## The mean nearest-neighbour distance of Y3Al3In2N8 (Cm) as a function of biaxial strain in the (001) plane

Using VASP with PBEsol, we search for the biaxial strain in the (001) plane giving Y3Al3In2N8 (Cm) a mean nearest-neighbour distance of 2.166 Å, within 0.001 Å. The available settings are -2.4, -1.6, -0.8 and 0 %, and runs are limited to these.

Starting at 0 %, the calculation yields 2.171 Å.

So far the result is too high. Given that stretching a crystal usually moves its atoms apart, -1.6 % is the natural next step, and it gives 2.157 Å.

Drawing a straight line through the last two points puts the target near -0.57 %. We run the closest available setting, -0.8 %, and get 2.166 Å.

Since this falls within the tolerance, no further run is needed.

The runs described above are listed below in the order they were made.

| strain (%) | mean nearest-neighbour distance (Å) |
|---|---|
| 0 | 2.171 |
| -1.6 | 2.157 |
| -0.8 | 2.166 |